Among 13 crystals that contain thallium, we seek one whose band gap equals 3.09 eV within 0.20 eV. The band gap is computed with GLLB-SC in GPAW 26.7.0, for a single candidate per run. The calculations used structures that had first been relaxed with PBEsol. Before the search, the mean atomic mass of each candidate is available. The values are these:

```
candidate      structure  mean atomic mass (u)
Tl3AsS3              R3m                112.03
TlPF6               R-3m                 43.67
Al3Tl3SbAs2P3       P31m                 88.22
Tl2SnSe3             P-1                127.40
TlBiCl4             Cmmm                 92.53
TlBiBr4             Cmmm                122.16
TlCl           rock salt                119.91
Rb2ScTlCl6         Fm-3m                 63.30
YTlSe2              R-3m                112.81
Mg2AlTlCl8          Cmmm                 46.96
Tl2ICl              Amm2                142.78
TlPbBrCl2           Pmma                112.48
Rb2TlBiCl6         Fm-3m                 79.70
```

Earlier results for crystals that contain thallium show that those with a higher mean atomic mass mostly have a smaller band gap. This guides the choice of the next candidate.

We begin with TlPF6. Result: 9.46 eV.

Too high. The next candidate should have a higher mean atomic mass, so we take Tl2SnSe3, whose mean atomic mass is 127.40 u. Result: 1.39 eV.

Linear estimate from the last two points: a mean atomic mass of about 109.76 u. The closest remaining candidate is Tl3AsS3, at 112.03 u, and it yields 1.75 eV.

From a linear estimate through the two most recent results, the target should lie at a mean atomic mass of about 54.82 u. The next candidate is Mg2AlTlCl8, with 46.96 u, and it gives 6.12 eV.

A straight line through the last two results puts the target at a mean atomic mass of about 92.08 u. Of the remaining candidates, TlBiCl4 (92.53 u) comes nearest. It gives 3.20 eV.

The search is complete: this is the crystal we were after, found after five runs.